Finding the pressure that gives K2GaBO4 (F-43m) a chosen density

The aim here is a density of 3.493 g/cm³ for K2GaBO4 (F-43m), to within 0.010 g/cm³, by adjusting the pressure. Each trial is a calculation with r2SCAN in VASP 6.6.1. Only the following settings can be computed: 0, 2.5, 5 and 7.5 GPa.

At 0 GPa, the starting point, the result is 3.421 g/cm³.

It is known that pressure raises the density. Because the result obtained so far is too low, the next run uses 2.5 GPa, and it yields 3.490 g/cm³.

The target of 3.493 g/cm³ has now been reached closely enough, and the search finishes after two runs.